Finding the pressure that gives Cu (fcc) a desired mean nearest-neighbour distance

For Cu (fcc), we searched for the pressure that brings the mean nearest-neighbour distance to 2.489 Å, allowing a deviation of 0.001 Å, using PBEsol as implemented in Quantum ESPRESSO. Runs are available at 0, 1.5, 3 and 6 GPa and at no other settings.

At 3 GPa, the starting point, the result is 2.503 Å. The value so far is too high. Since pressure usually brings the atoms closer together, the next run moved to 6 GPa, which gave 2.489 Å. This meets the target of 2.489 Å within the tolerance, which concludes the search.